### Tuning the density of TiSi2O6 (C222) by biaxial strain in the (100) plane

Using LAMMPS with rigid-ion Morse, runs at several values of the biaxial strain in the (100) plane are made until the density of TiSi2O6 (C222) is within 0.01 g/cm³ of 2.35 g/cm³. Runs are available only at the following settings: -2.4, -1.2, 0, +1.2 and +2.4 %.

At 0 %, the starting point, the result is 2.38 g/cm³.

Going to +1.2 % is the natural next step, because the value is too high and stretching a crystal usually lowers its density. The run at +1.2 % gives 2.35 g/cm³.

This result is close enough to the target of 2.35 g/cm³, and the search stops after two runs.